We seek the share of Te replaced by Se at which the formation energy of FeTe2 (Pnnm) comes to -0.176 eV/atom, within 0.010 eV/atom. Each run is a calculation with r2SCAN in VASP. Runs are possible at 0, 25, 50, 75 and 100 % and at no other setting.

We begin at 100 %. The result is -0.309 eV/atom.
The opening run sat at one end of the range of settings. Its value is too low. This leaves only the settings on one side. The search continues with 75 %, which yields -0.222 eV/atom.
The direction was right, but the step was too short. At 50 %, further along, the value is -0.173 eV/atom.
This meets the target of -0.176 eV/atom within the tolerance. The search stops after three runs.